Search among crystals of space group Cm for a given density

A crystal with a density of 4.60 g/cm³ (tolerance 0.10 g/cm³) is sought among 12 crystals of space group Cm. Each candidate is calculated in turn, using PET-MAD-S 1.6 in UPET.

Already available for all candidates is the mean atomic mass:

| candidate | mean atomic mass (u) |
|---|---|
| Al4GaInN6 | 31.38 |
| ZnCd2TeSe2 | 95.96 |
| Be3Cd4Te6Se | 94.37 |
| Ge2Sb2S5 | 61.01 |
| Si12Ge3Sn | 42.10 |
| MgZnH3F | 18.62 |
| In2SbN | 91.35 |
| Hf2Pt2SeS7 | 87.54 |
| Zn4CdTeS4 | 62.98 |
| Si3Ge3PbC | 65.17 |
| Si3Pb2 | 99.73 |
| GaIn5Sb3As3 | 102.82 |

Previous results show that, for crystals of space group Cm, the mean atomic masses and densities mostly rise together: a higher mean atomic mass goes with a higher density. The choice was made accordingly.

The search begins with Ge2Sb2S5, which gives 4.05 g/cm³.

This is too low, so a crystal with a higher mean atomic mass is taken next: Si3Ge3PbC, with 65.17 u. It gives 5.44 g/cm³.

The value exceeds the target. A lower mean atomic mass is chosen, that of Zn4CdTeS4 (62.98 u), giving 4.67 g/cm³.

With this result the search ends, since this crystal is the one being looked for.